### Memo: which of the crystals of space group Pnnm meets the wanted mean nearest-neighbour distance

I want to find which of the 15 crystals of space group Pnnm reaches a mean nearest-neighbour distance of 2.2402 Å, within 0.0300 Å. To answer this I calculate one candidate at a time with PBEsol in VASP 6.6.1. For each candidate I already have the mean atomic mass:

| candidate | mean atomic mass (u) |
|---|---|
| PtO2 | 76 |
| CoB4 | 20 |
| CrGeTe2 | 95 |
| InTe | 121 |
| CrS2 | 39 |
| CuPtGe2 | 101 |
| FeAs2 | 69 |
| MoTe2 | 117 |
| SiGe | 50 |
| CrSb2 | 99 |
| ZnPtGe2 | 101 |
| WSb2 | 142 |
| CoAs2 | 70 |
| OsSb2 | 145 |
| MoSb2 | 113 |

My choice follows a trend from earlier results for crystals of space group Pnnm: a higher mean atomic mass mostly means a larger mean nearest-neighbour distance.

1. The first candidate is ZnPtGe2, with a mean nearest-neighbour distance of 2.5541 Å.
2. The value lies above the target, which points to a lower mean atomic mass. The next candidate is FeAs2, with 69 u, and it yields 2.3279 Å.
3. A straight line through the last two results puts the target at a mean atomic mass of about 57 u. Of the remaining candidates, SiGe comes nearest (50 u), and it gives 2.3655 Å.
4. This is against the rule of thumb: SiGe lies further from the target than before. Other factors besides mean atomic mass play a part, so I keep searching. Since the result is above the target, I picked a crystal with a lower mean atomic mass: CrS2, at 39 u. It gives 2.2322 Å.

This crystal meets the criterion, so I stopped after four runs.